We searched 12 films that contain oxygen for one with a minimum direct gap of 0.693 eV, within 0.100 eV, computing the minimum direct gap of each candidate in turn with PBEsol in Quantum ESPRESSO.

For each candidate the mean nearest-neighbour distance is already known from earlier calculations:

| candidate | crystal structure | film | mean nearest-neighbour distance (Å) |
|---|---|---|---|
| MgO(10-10) | wurtzite | 11.4 Å | 1.9346 |
| Al2CO(11-20) | P-6m2 | 6.9 Å | 1.9255 |
| SnO2(0001) | P3_121 | 8.3 Å | 1.9553 |
| MgZnO2(11-20) | R-3m | 6.0 Å | 1.9998 |
| Ag8SO3(111) | – | 11 Å, S at the surface | 2.0822 |
| YVPb2O6(010) | Amm2 | 6.2 Å | 1.9446 |
| Ga2O3(0001) | R-3c | 9.0 Å | 1.8766 |
| Ta2O5(001) | C2/c | 5.4 Å | 1.8315 |
| Ag2O(111) | Pn-3m | 10.9 Å | 2.0406 |
| Si2N2O(110) | Cmc2_1 | 14.1 Å | 1.6601 |
| Al4GeO8(001) | C2/m | 15.1 Å | 1.7913 |
| Ti3Zn2O8(0001) | R-3m | 9.4 Å | 1.9256 |

Among films that contain oxygen, a larger mean nearest-neighbour distance has mostly gone with a smaller minimum direct gap in earlier results, and this guides which candidate to try. A first calculation for Al4GeO8(001) yields a minimum direct gap of 2.078 eV. Too high, so a larger mean nearest-neighbour distance was needed next. MgO(10-10), with a mean nearest-neighbour distance of 1.9346 Å, yields 3.030 eV. The result for MgO(10-10) moved away from the target, against the rule of thumb, so the mean nearest-neighbour distance is clearly not all that counts. We continued the search nonetheless. Since the result is too high, we chose Ag8SO3(111), whose mean nearest-neighbour distance is larger at 2.0822 Å, and obtained 0.628 eV. This is within the tolerance, so the crystal sought has been found after three runs.